### Finding the biaxial strain in the (010) plane that gives MgSiN2 (Pna2_1) the maximum zone-centre phonon frequency without LO shift I want

The question is at which biaxial strain in the (010) plane the maximum zone-centre phonon frequency without LO shift of MgSiN2 (Pna2_1) reaches 921.2 cm⁻¹, within 2.0 cm⁻¹, and PBEsol calculations in the unnamed plane-wave code are used to find it. Keep in mind that the available settings are limited to -1, 0, +1 and +2 %.

The first run, at 0 %, gives 946.1 cm⁻¹. That is too high, and since a single run does not show which way to go, a second run was made at +2 %, giving 922.2 cm⁻¹. The result is within the tolerance, which ends the search after two runs.